The target is a volume per atom of 15.156 Å³ for WSiGe (Cm), to within 0.050 Å³. Runs with PBEsol in the unnamed plane-wave code at different values of the share of W replaced by Ta are used to locate it. The calculations are restricted to the following settings: 0, 25, 50, 75 and 100 %.

We begin at 75 %, which yields 14.856 Å³. This is too low, and a single run does not show which way to go. A second run at 25 % gives 14.359 Å³. That moved away from the target. We therefore go to the other side, to 100 %, and obtain 15.127 Å³. The result is close enough to the target of 15.156 Å³, and the search stops after three runs.